We search 13 crystals of three elements for a minimum direct gap of 4.269 eV, within 0.200 eV. Each candidate needs its own calculation. These use r2SCANh in the unnamed code. The structures used here come from an earlier relaxation with r2SCAN. We already have the mean atomic mass of each candidate. The table shows these values.

| candidate | mean atomic mass (u) |
|---|---|
| Lu2GeTe (I-42d) | 137.54 |
| ScAl5N6 (P3m1) | 21.99 |
| Sc2GeTe (I-42d) | 72.54 |
| Ga5InP6 (P3m1) | 54.11 |
| MgTiO3 (R3c) | 24.03 |
| GaCuO2 (R-3m) | 41.32 |
| K2TiF6 (P-3m1) | 26.67 |
| SrHfO3 (Pnma) | 62.82 |
| HfSi4C5 (I-4) | 35.09 |
| BaTiO3 (cubic perovskite) | 46.64 |
| Cd2TeSe (I-42d) | 107.85 |
| YAl4N5 (C2/m) | 26.69 |
| Ga5InAs6 (P3m1) | 76.08 |

Earlier data on crystals of three elements help here. In these, the minimum direct gap is mostly smaller where the mean atomic mass is higher. This tells us which candidate to try. The first candidate is GaCuO2. Its minimum direct gap comes out as 3.293 eV. We are below the target. Next is ScAl5N6, with a lower mean atomic mass of 21.99 u. Its result is 4.156 eV. This is the crystal we were looking for. The search stops here.